## On locating a prescribed ionisation energy among films that contain phosphorus

The following question is considered: which of 11 films that contain phosphorus has an ionisation energy of 5.4 eV, within 0.1 eV? The ionisation energy is obtained with HSE06@PBE in GPAW 26.7.0, one candidate after another. All calculations were performed on structures that had been relaxed with r2SCAN beforehand. For each candidate, the band gap has already been calculated. The values are given below.

```
candidate,crystal structure,film,band gap (eV)
GaInP2(11-20),R3m,6.0 Å,1.2
Ga5P4N(100),Imm2,7.4 Å,2.3
Ga4InP5(010),Cm,3.9 Å,2.6
Ga3Sb2P(010),Imm2,18.7 Å,0.8
AlGa3P2N2(010),Cm,7.0 Å,2.6
ZnSiP2(110),I-42d,7.6 Å,1.7
GaAlP2(11-20),P3m1,3.8 Å,2.9
AlGa3As2P2(010),Cm,3.9 Å,2.5
Ga5As3P2(100),Imm2,3.9 Å,2.4
In3AsP2(010),Imm2,6.3 Å,1.0
AlInSbP(11-20),R3m,8.6 Å,1.7
```

The choice is guided by a trend seen in earlier results for films that contain phosphorus: among them, a larger band gap mostly goes with a higher ionisation energy.

The first candidate is Ga5As3P2(100), for which an ionisation energy of 5.8 eV is obtained.

To lower the result, a crystal with a smaller band gap is required, and ZnSiP2(110), with 1.7 eV, is selected. It gives 6.0 eV.

Against the expectation from the rule of thumb, the value for ZnSiP2(110) lies further from the target. It follows that the band gap is not all that matters, and further candidates are examined. Since the value exceeds the target, a candidate with a smaller band gap is chosen, namely Ga3Sb2P(010) (0.8 eV). The calculation yields 4.8 eV.

If the last two results are joined by a straight line, the target corresponds to a band gap of about 1.3 eV. Among the remaining crystals, GaInP2(11-20), at 1.2 eV, lies nearest. It yields 5.7 eV.

A linear estimate from the last two results puts the target at a band gap of about 1.1 eV. The closest remaining candidate is In3AsP2(010) (1.0 eV), for which 5.4 eV is obtained.

With this, the crystal that was sought has been found.